Locating the uniaxial strain along x at which WSi2 (I4/mmm) attains a given pressure

At what uniaxial strain along x does the pressure of WSi2 (I4/mmm) reach -1.6 GPa, within 0.2 GPa? We answer this with LDA calculations in the unnamed code. Runs are limited to -3, -2.5, -2, -1.5, -1, -0.5, +0.5, +1, +1.5, +2, +2.5 and +3 %, and no intermediate settings are available.

A first calculation is made at +2 % and gives -4.3 GPa. Physically, stretching a crystal lowers the pressure in it. As the value so far is too low, the next run was made with +1.5 %, which yields -3.3 GPa. The last two results define a straight line that meets the target at about +0.65 %. At +0.5 %, the nearest setting available, the value is -1.1 GPa. With the target between the values at +0.5 % and +1.5 %, the next setting is +1 %, lying between them. The result is -2.2 GPa. Between the neighbouring settings +0.5 % and +1 % the result passes the target of -1.6 GPa, but neither of them falls within the tolerance. Of the two, +0.5 % comes closest, with -1.1 GPa. Interpolating linearly, the target would be reached at about +0.73 %.